Finding a crystal of the desired elastic constant C13 among crystals that contain zinc

Calculations with PBEsol in VASP were made one candidate at a time to find which of 12 crystals that contain zinc had an elastic constant C13 of 50.6 GPa, with a tolerance of 2.0 GPa.

The table below lists the mean nearest-neighbour distance of the candidates, taken from earlier calculations.

| candidate | structure | mean nearest-neighbour distance (Å) |
|---|---|---|
| ZnHg2Te3 | P3m1 | 2.7261 |
| ZnO | P4_2/mnm | 1.9417 |
| Zn3Pd | P-6m2 | 2.6234 |
| ZnCdSe2 | R3m | 2.4910 |
| MgZnTe2 | P3m1 | 2.6717 |
| LiZnAlF6 | P312 | 1.8624 |
| CaZn2As2 | P-3m1 | 2.5983 |
| ZnCdSi2O6 | R3 | 1.8421 |
| MgZn2AsP | P3m1 | 2.5130 |
| Rb2CaZnF6 | P4/mmm | 2.2523 |
| BaZnAsF | P4/nmm | 2.5886 |
| ZnCdSe2 | P-4m2 | 2.5006 |

Previous results had indicated that, among crystals that contain zinc, a larger mean nearest-neighbour distance usually meant a lower elastic constant C13, and candidates were chosen with this in view.

1. A first calculation, for MgZnTe2, gave an elastic constant C13 of 27.2 GPa.
2. Too low a value led to ZnCdSe2 (P-4m2), whose mean nearest-neighbour distance of 2.5006 Å was smaller. The calculation gave 50.6 GPa.

It was thus the crystal that had been looked for, with a result matching the target of 50.6 GPa.